The aim is to find, among 11 crystals that contain strontium, a crystal whose bulk modulus is 183 GPa within 7 GPa. Each candidate is calculated in turn with PBEsol in VASP. Earlier calculations give the formation energy of each candidate, as listed below.

```
candidate     structure  formation energy (eV/atom)
SrSn2As2           R-3m                       −0.56
BaSr3Sb2O          I4mm                       −1.64
SrCaMn2O6         Fm-3m                       −2.34
SrCa3O4           Pm-3m                       −2.97
BaSrCu2S2F2        P4mm                       −2.12
Sr2PtSeO6          C2/m                       −1.65
Sr3Ca4La          Im-3m                        0.07
BaSrZr2O6          Amm2                       −3.38
Sr3Ca        Cu3Au type                        0.01
Sr4Se3O           Pm-3m                       −2.04
Sr2TiPbO6         Fm-3m                       −2.48
```

Within crystals that contain strontium, formation energy and bulk modulus mostly move in opposite directions in earlier results, with a higher formation energy giving a lower bulk modulus. This guides which candidate comes next. The first calculation, for SrCaMn2O6, gives 191 GPa. That is too high, so a crystal with a higher formation energy comes next: Sr4Se3O, with −2.04 eV/atom. It gives 50 GPa. Since the value is too low, BaSrCu2S2F2 follows, with its lower formation energy of −2.12 eV/atom. The result is 73 GPa. The results and the rule behind the search point to a formation energy between −2.34 eV/atom and −2.12 eV/atom, and none of the untried candidates lies within that range. Of the crystals computed in three runs, SrCaMn2O6 came closest, at 191 GPa.